## Ti3VC2N2 (R3m): the biaxial strain in the (0001) plane required for a given density

Calculations with PET-MAD-S 1.6 in UPET 0.3.1 were used to find the biaxial strain in the (0001) plane at which Ti3VC2N2 (R3m) has a density of 5.327 g/cm³, within 0.020 g/cm³. Runs can only be carried out at the following settings: -4.5, -3, -1.5 and 0 %.

The search was started at -1.5 %, where 5.423 g/cm³ was obtained.

Because the result so far was too high and stretching a crystal usually lowers its density, 0 % was chosen next. It gave 5.323 g/cm³. The tolerance is met by this value, so the search was concluded.